What pressure brings the density of Mg2Sn (antifluorite) to 3.78 g/cm³, within 0.01 g/cm³? This was settled by calculations with PBEsol, using VASP. No runs can be made at settings other than 0, 0.5, 1 and 2 GPa.

A first run was made at 0 GPa and gave 3.63 g/cm³.

The run so far gave a value that is too low, and pressure raises the density. This points towards 1 GPa, which was run next and gave 3.71 g/cm³.

The last two runs, joined by a straight line, reach the target at about 1.87 GPa. The run at 2 GPa, the nearest available setting, gave 3.78 g/cm³.

This lies within the tolerance, and the search was stopped after three runs.